Identifying a crystal with a given Debye temperature among crystals that contain copper

The task is to find, among 14 crystals that contain copper, a crystal whose Debye temperature is 412 K, within 6 K. Each candidate is calculated in turn with EAM as implemented in LAMMPS 22 Jul 2025. Earlier calculations provide the volume per atom for every candidate. These values are collected below.

```
candidate,structure,volume per atom (Å³)
NiCu6,C2/m,11.753
Co3NiCu4,Pm,11.414
Al9CuAg2,P4/mmm,16.320
Cu6Ag,C2/m,12.684
CoNiCu2,R-3m,11.379
Zr2FeCu3,R-3m,13.967
CoNi2Cu3,Pmmm,11.409
Ti2Al2Cu,R3m,16.393
CoCu2Pt,R3m,12.328
CoCu3Pt2,P3m1,12.436
Co2CuPt,Pmmm,11.920
Cu2Ag3,P4/nmm,15.292
CoCu2Ag,R3m,13.288
Co2NiCu,I4/mmm,11.228
```

Earlier results for crystals that contain copper show that those with a larger volume per atom mostly have a lower Debye temperature. This tendency guides the choice among the candidates. We start with Zr2FeCu3, which gives 385 K. Since the result is too low, the next candidate should have a smaller volume per atom. We choose CoCu2Ag, with 13.288 Å³, and obtain 268 K. Contrary to the rule of thumb, CoCu2Ag takes the result further from the target. The volume per atom evidently does not decide alone, and we continue. With the result below the target, we continue with Co2NiCu, whose volume per atom is smaller at 11.228 Å³. It gives 414 K. With this result, the crystal sought has been found, after three runs in total.